To identify the pressure giving a band gap of 3.61 eV (tolerance 0.03 eV) for H4SeCN2 (P2_12_12), we performed HSE06+D3 calculations in VASP 6.6.1 at several settings. Runs are available at 0, 1, 2 and 3 GPa and at no other settings.

At 0 GPa, the calculated value is 3.96 eV.

Since the first run was made at an extreme setting and the value obtained was too high, the remaining settings all lie on one side. Of these, 1 GPa is the next, and it gives 3.59 eV.

As this falls within the tolerance, the search stops, having taken two runs in total.